At which biaxial strain in the (001) plane does the density of Ba2SrTi3O9 (Amm2) reach 5.868 g/cm³, within 0.010 g/cm³? Calculations with PBEsol in VASP answer this. Runs could be performed at -1.6, -0.8, 0, +0.8 and +1.6 % and at no other settings.

The first run, at 0 %, gives 5.809 g/cm³. Here the value was too low, and stretching a crystal usually lowers its density. The next setting chosen on that basis was -1.6 %, giving 5.939 g/cm³. A straight line through the last two runs reaches the target at about -0.73 %. The nearest available setting is -0.8 %, which gives 5.873 g/cm³. At -0.8 %, with 5.873 g/cm³, the target of 5.868 g/cm³ is met.